Finding the biaxial strain in the (0001) plane that gives TiSi4C5 (R3m) the volume per atom we want

You wanted to know at which biaxial strain in the (0001) plane TiSi4C5 (R3m) has a volume per atom of 10.45 Å³, to within 0.04 Å³. I ran PBEsol in VASP at several settings to find out. For the setting itself, the options are limited to -2, -1, 0, +1 and +2 %.

I started at +2 %, which gave 11.20 Å³. With the current value too high, and given that stretching a crystal usually gives it more volume, the sensible next step was 0 %. It produced 10.83 Å³. From a linear estimate through the last two runs, the target should be at about −2.1 %. At −2 %, the nearest available setting, the result was 10.48 Å³. Since that falls inside the tolerance, no further runs were needed. In total it took three runs.